Zr2TeSeS2 (single layer): finding the biaxial strain in its plane that gives the wanted film height

Goal: a film height of 3.08 Å for Zr2TeSeS2 (single layer), within 0.01 Å, by adjusting the biaxial strain in its plane. Calculations: PBE, the unnamed code. The only settings available for runs are 0, +1.5, +3 and +6 %.

I started at 0 %, which gives 3.29 Å. The next run uses +3 % and gives 3.18 Å. I chose it because the first run, made at the extreme setting, gave a result that was too high, so only settings on one side were left. Drawing a straight line through the last two results puts the target near +5.7 %. So next is +6 %, giving 3.08 Å. That is close enough to 3.08 Å, so I ended the search here.